The task is to find, among 9 crystals that contain iodine, a crystal with an effective hole mass of 1.22 mₑ, within 0.03 mₑ. We calculate the effective hole mass for one candidate after another, with vdW-DF-cx in SIESTA. The table below summarizes the band gap of each candidate, taken from earlier calculations.

```
candidate         structure  band gap (eV)
CsPbI3     cubic perovskite            1.3
La3YI4O4               I4mm            3.3
Li4AgI5              I4/mmm            1.5
LaIO                 P4/nmm            3.2
Li4HI3                Pm-3m            3.3
Sc2I3Br3                 R3            1.9
K5ICl4                 R-3m            3.8
Cd4P6ICl                 C2            1.1
Ag3SI                    R3            0.7
```

In earlier results for crystals that contain iodine, crystals whose band gap is larger mostly have an effective hole mass that is larger. This gives us a reasonable order in which to try the candidates.

For Sc2I3Br3, the first crystal we calculate, the effective hole mass is 0.64 mₑ.

That lies below the target, so we look for a larger band gap. The choice is K5ICl4, whose band gap is 3.8 eV, and the result is 1.23 mₑ.

The result lies within the tolerance, which makes this the crystal sought. No further candidates need to be checked.